The share of Ge replaced by Si at which the mean nearest-neighbour distance of Ge3N4 (I-43d) reaches 1.750 Å, within 0.001 Å, is sought. It is determined by calculations with PBEsol in VASP 6.6.1. Runs are limited to the following settings: 0, 16.7, 50, 83.3 and 100 %.

The initial run is carried out at 100 % and gives 1.748 Å. At the outermost setting used in the first run, the value came out too low, which leaves only the settings on one side. Of these, 50 % is taken next and gives 1.763 Å. Between 50 % and 100 % the target must be crossed, so 83.3 % is taken next, with the result 1.750 Å. The result agrees with the target, 1.750 Å, to within the tolerance. The search is therefore stopped.